Target: volume per atom of Mg2AsI (R3m) at 29.9 Å³ ± 0.1 Å³. Variable: biaxial strain in the (0001) plane. Method LDA, program SIESTA. Runs are available only at -3, -1.5, 0, +1.5 and +3 %.

The first calculation, at 0 %, gives 30.4 Å³. -3 % was chosen next because stretching a crystal usually gives it more volume and the value so far is too high. It gives 29.2 Å³. Estimate by straight line: -1.3 %. Next run at -1.5 %: 29.8 Å³. The result is close enough to 29.9 Å³. Search ends.